A screen of crystals of space group P3m1 by maximum zone-centre phonon frequency without LO shift

We looked among 14 crystals of space group P3m1 for one whose maximum zone-centre phonon frequency without LO shift came to 1173 cm⁻¹, within 20 cm⁻¹, calculating one candidate after another with PBEsol in the unnamed code. The table below shows the volume per atom for every candidate, taken from earlier calculations.

| candidate | volume per atom (Å³) |
|---|---|
| RuMoSiC | 11.8 |
| Al6AsP5 | 20.8 |
| TiWC | 12.3 |
| TaNb2WC2 | 13.4 |
| NbSi2C3 | 11.5 |
| Al2BN3 | 9.0 |
| Ti3Al2WC2 | 13.4 |
| ScAlN2 | 12.2 |
| TiAl2Pt | 15.5 |
| AlGa3P4 | 20.2 |
| Ta2NbSiC4 | 13.0 |
| MgPb5Te3Se3 | 38.1 |
| TiTa3C2 | 13.4 |
| Al5GaN6 | 10.6 |

This rule held for crystals of space group P3m1 in earlier results: those with a larger volume per atom mostly had a lower maximum zone-centre phonon frequency without LO shift. It shaped the order of the search. The first candidate was MgPb5Te3Se3, with a maximum zone-centre phonon frequency without LO shift of 269 cm⁻¹. Since the value was below the target, Al2BN3 was tried next, with a smaller volume per atom of 9.0 Å³. The result was 1161 cm⁻¹. With that result, the search had found its crystal after two runs.